The aim was to find, among 11 crystals of space group P3m1, a crystal with a maximum zone-centre phonon frequency without LO shift of 317.47 cm⁻¹ within 30.00 cm⁻¹. Calculations used PET-OMat-S in UPET, one candidate after another. For each candidate, the volume per atom is known from earlier calculations, as shown in the following table.

| candidate | volume per atom (Å³) |
|---|---|
| AlB2PN2 | 9.6 |
| Zn5CuTe6 | 28.9 |
| Al5GaAs3P3 | 22.2 |
| Zn2BeSeS2 | 19.4 |
| In4SbP3 | 28.8 |
| NiPtSi | 13.6 |
| Na2CuBr2Cl | 23.3 |
| Al4InBN6 | 10.7 |
| Al4Ni2Ru2Mo | 15.8 |
| AlGa4InAs6 | 24.7 |
| Zn5CdSeS5 | 21.7 |

For crystals of space group P3m1, earlier results show that the maximum zone-centre phonon frequency without LO shift is mostly lower where the volume per atom is larger. The search made use of this.

1. The first calculation, for NiPtSi, gives 363.96 cm⁻¹.
2. To lower the result, we chose Al4Ni2Ru2Mo, whose volume per atom is larger (15.8 Å³). This gives 357.73 cm⁻¹.
3. The result exceeds the target. Zn5CdSeS5, with its larger volume per atom of 21.7 Å³, gives 328.63 cm⁻¹.

Its value matches 317.47 cm⁻¹ within the tolerance, so this crystal is the one we looked for.